Which biaxial strain in the (010) plane brings HfO2 (Pca2_1) to the desired minimum direct gap

At which biaxial strain in the (010) plane does the minimum direct gap of HfO2 (Pca2_1) reach 4.452 eV, within 0.007 eV? To answer this I ran calculations with PBEsol in VASP 6.6.1. Only the settings 0, +0.8, +1.6 and +2.4 % can be run, and no values in between.

The first run, at 0 %, gave 4.557 eV. With the extreme setting of the first run giving too high a result, every remaining candidate lay on a single side of it. Of these, +0.8 % was tried next, and the calculation returned 4.499 eV. The last two runs, joined by a straight line, suggest about +1.45 %. At +1.6 %, the nearest setting available, the result was 4.450 eV. With this result the target is met within the tolerance, after three runs.

I have collected all of these runs in the following table, in chronological order.

| strain (%) | minimum direct gap (eV) |
|---|---|
| 0 | 4.557 |
| 0.8 | 4.499 |
| 1.6 | 4.450 |